### Locating the thickness of a film with (100) faces at which MgGeO3 (C2/m) reached the desired minimum direct gap

In this section, the thickness of a film with (100) faces was sought at which the minimum direct gap of MgGeO3 (C2/m) reached 2.102 eV to within 0.010 eV. The runs were made with PBEsol in VASP 6.6.1. Calculations could be performed at 5.3, 10.7, 16 and 21.3 Å, and at these settings alone.

The value obtained in the first run, at 5.3 Å, was 1.862 eV. A value that was too low came from the first run, which had used the outermost setting. This left settings on a single side, and the run with 10.7 Å that came next gave 1.977 eV. The value had moved the right way but not far enough. The next run was made further along, at 16 Å, and gave 2.067 eV. Since the last step had moved toward the target without reaching it, the search went on to 21.3 Å. This gave 2.103 eV. This result met the target of 2.102 eV within the tolerance, which ended the search after four runs.